Adjusting the biaxial strain in the (001) plane to reach a target density in MgZn2CdTe4 (Cm)

We look for the biaxial strain in the (001) plane at which MgZn2CdTe4 (Cm) has a density of 4.95 g/cm³. A result within 0.01 g/cm³ of this counts as a match. All runs use PET-OMat-S in UPET 0.3.1. To answer this, we work with a short list of settings: 0, +0.75, +1.5 and +2.25 %. No other settings can be used for the runs.

Our first calculation is at +2.25 %, and the result is 4.87 g/cm³. Let us use what we know from physics. The current value is too low, and stretching a crystal usually lowers its density. That points us toward +1.5 %, and the calculation gives 4.91 g/cm³.

A straight line through the last two runs reaches the target at about +0.75 %. The nearest setting available is +0.75 %, and it gives 4.95 g/cm³. So the answer is +0.75 %, where the value is 4.95 g/cm³. We reached the target of 4.95 g/cm³ in three runs.